Tuning the density of TaNbAl2O8 (Cm) by varying the strain along [010] under uniaxial stress

Search over strain along [010] under uniaxial stress for TaNbAl2O8 (Cm), target density 5.43 g/cm³ within 0.01 g/cm³, using PBEsol in Quantum ESPRESSO. Settings other than -4.5, -3, -1.5 and 0 % cannot be run.

The first setting, 0 %, gives 5.35 g/cm³. So far the value is too low. It is known that stretching a crystal usually lowers its density, so the next run uses -1.5 % and gives 5.39 g/cm³. The last two points, joined by a straight line, give about -3.0 %. Closest available is -3 %, giving 5.43 g/cm³. This lies within tolerance. No further runs are needed.

The runs are collected in the table below, earliest first.

| strain (%) | density (g/cm³) |
|---|---|
| 0 | 5.35 |
| -1.5 | 5.39 |
| -3 | 5.43 |